Which biaxial strain in the (001) plane brings the mean nearest-neighbour distance of Nb2WMo3 (Cmm2) to 2.7308 Å? We accept anything within 0.0020 Å. To find out, we run SevenNet-l3i5 in SevenNet 0.13.0. There are runs at -3, -2, -1 and 0 %. Those are the only settings we can use.

We start at 0 %. The result is 2.7504 Å.

The value came out too high. What we know is that stretching a crystal usually moves its atoms apart. So -1 % is the sensible next step. It gives 2.7433 Å.

The last two runs define a straight line. That line reaches the target around -2.8 %. So we go to -3 %, which gives 2.7035 Å.

A linear estimate from the last two points puts the target near -1.6 %. We run at -2 %, the closest available setting. That gives 2.7313 Å.

That is close enough to the target. The search took four runs.